## Searching among films that contain hafnium for a given work function

Which of 15 films that contain hafnium has a work function of 3.1 eV, give or take 0.1 eV? To answer this, we calculate the work function of one candidate after another, using PBEsol in Quantum ESPRESSO 7.5. The following table shows the mean nearest-neighbour distance for each candidate, as obtained in earlier calculations.

```
candidate	crystal structure	film	mean nearest-neighbour distance (Å)
ZrHfRu2Sb2(11-20)	R3m	4.4 Å	2.48
Hf2S(10-10)	P6_3/mmc	5.8 Å	2.51
HfTiCu2Ge2(100)	I4mm	3.7 Å	2.52
Sc3HfIn2(10-10)	–	9 Å, Hf at the surface	2.91
HfCoNiSi2(100)	I-4m2	7.4 Å	2.30
HfNi(010)	–	15 Å, Hf at the surface	2.60
ZrHf5N6(100)	C2/m	13.5 Å	2.20
HfTaC2(110)	P4/mmm	9.0 Å	2.19
Hf2TiTaSi4(100)	–	7 Å, Ta at the surface	2.48
Zr3Hf(11-20)	P-6m2	6.4 Å	2.96
BaHfO2(11-20)	R3m	7.3 Å	2.11
ZrHf2Ti2N5(110)	I4/mmm	6.6 Å	2.12
HfTi2CN2(010)	Imm2	6.5 Å	2.10
Hf2TiN3(001)	Immm	9.4 Å	2.13
ZrHf2Ni3(010)	–	15 Å, Zr at the surface	2.60
```

Earlier results for films that contain hafnium show that those with a larger mean nearest-neighbour distance mostly have a larger work function, and we use this to guide the choice of candidates. We begin the search with HfTaC2(110), obtaining a work function of 3.6 eV. The result lies above the target. Following the rule of thumb, we pick a crystal whose mean nearest-neighbour distance is smaller, namely HfTi2CN2(010) (2.10 Å), and obtain 3.1 eV. That makes this crystal the one sought, and no further candidates need to be checked.